Here we want to know what number of layers brings the band gap of LiHO (P4/nmm) to 3.971 eV, within a tolerance of 0.005 eV. Each step is a calculation with PBEsol+D3(BJ) using VASP. You cannot pick any value you like here. Runs are possible at 1, 2, 3 and 4 layers, and at no other settings.

The first calculation, at 4 layers, gives 3.864 eV. With the first run at the end of the range and its value too low, the settings on one side are all that is left. The run with 3 layers gives 3.873 eV. That moved toward the target but fell short. The next run is at 2 layers, further along, and gives 3.907 eV. The last step went the right way but not far enough, so we go further, to 1 layer. This gives 3.973 eV. That is within the tolerance of the target, so the search is finished.

Here is a summary of all the runs, arranged in the order in which they were performed.

| layers | band gap (eV) |
|---|---|
| 4 | 3.864 |
| 3 | 3.873 |
| 2 | 3.907 |
| 1 | 3.973 |